## The volume per atom of crystals of space group P-43m and the search for a target value

The question is which of 10 crystals of space group P-43m has a volume per atom within 0.400 Å³ of 10.404 Å³. Calculations with LDA in CP2K 2026.2 are made for one candidate after another. The following table lists the mean atomic mass, which is known for every candidate.

| candidate | mean atomic mass (u) |
|---|---|
| MgHg3Te4 | 142.1 |
| TiAl3N4 | 23.1 |
| Si7Sn | 39.4 |
| GaB3As4 | 50.2 |
| GaB3Sb4 | 73.6 |
| AlGa3P4 | 45.0 |
| Al4As3P | 45.5 |
| GaB3P4 | 28.3 |
| Sc3AlN4 | 27.2 |
| Si5Sn3 | 62.1 |

The choice of candidates rests on earlier results for crystals of space group P-43m. In these, the volume per atom is mostly larger where the mean atomic mass is higher.

The first candidate is GaB3Sb4. Its volume per atom comes out as 19.838 Å³.

Since the result is too high, TiAl3N4 is chosen next for its lower mean atomic mass of 23.1 u. It yields 10.610 Å³.

With this result, the target of 10.404 Å³ is met within the tolerance. The crystal sought has thus been found.